**Finding the biaxial strain in the (0001) plane that gives TaNbCN (P3m1) a chosen volume per atom**

For TaNbCN (P3m1), we look for the biaxial strain in the (0001) plane that gives a volume per atom of 13.538 Å³, to within 0.020 Å³. Each run is a PET-OMAD-S calculation in UPET. We can carry out runs at -2.4, -1.2, 0 and +1.2 % and at no other settings.

At 0 %, the starting point, the result is 13.403 Å³. So far the value is too low. Physics gives a clear hint here: stretching a crystal usually gives it more volume. Following that hint, we move to +1.2 % and obtain 13.537 Å³. The search is finished, since this value is close enough to 13.538 Å³. It took two runs.